A target minimum optical phonon frequency among crystals that contain copper

Of 13 crystals that contain copper, one is sought whose minimum optical phonon frequency is 48.9 cm⁻¹, within 3.0 cm⁻¹. Runs use AM05 in SIESTA, one candidate after another.

Values of volume per atom for the candidates come from earlier calculations and are given below.

```
candidate,volume per atom (Å³)
InCu2Sb (P-6m2),18.622
CuO (P4_2/mmc),10.735
NiCu2Ag (P4/mmm),12.286
Cu2Si (P-62m),11.805
CaCuSb (P6_3/mmc),22.801
Ba2CuClO2 (R-3m),24.888
Cu2HgGeS4 (I-42m),19.951
GaCuBTe4 (I-4),25.935
AlCuTe2 (R3m),27.753
ZnAl4Cu (I422),15.112
Cu2AgRh (P4/mmm),13.168
GaCu6Sb (Pmm2),13.171
SrCuBiS3 (Cmcm),22.324
```

In earlier results for crystals that contain copper, the minimum optical phonon frequency was mostly lower where the volume per atom was larger. This rule, limited to crystals that contain copper, informs the selection.

Ba2CuClO2 is calculated first and gives 44.7 cm⁻¹. Since the value is too low, CaCuSb is chosen for its smaller volume per atom of 22.801 Å³. Its result is 24.6 cm⁻¹. CaCuSb does not follow the guide: its result is further off. Volume per atom alone does not decide the matter, and the search continues. Since the value is too low, Cu2HgGeS4 is chosen for its smaller volume per atom of 19.951 Å³. Its result is 46.4 cm⁻¹. Having found the crystal that meets the target, the search stops after three runs.